Calculations at the LAK level in VASP are used here to find at which pressure the minimum direct gap of AlB3P2N2 (R3m) equals 1.548 eV, within 0.008 eV. Relaxation of the structures had been done with PBEsol before this step. For now, the runs are limited to the settings 0, 3, 6 and 9 GPa.

The search begins at 0 GPa, which gives 1.398 eV.

Too low at the extreme setting means the remaining settings are all on one side. The next run uses 6 GPa and returns 1.502 eV.

Using a straight line through the two latest results gives about 8.7 GPa, and the run at 9 GPa, the nearest setting, gives 1.549 eV.

Here the result falls within the tolerance around the target 1.548 eV, and the search ends.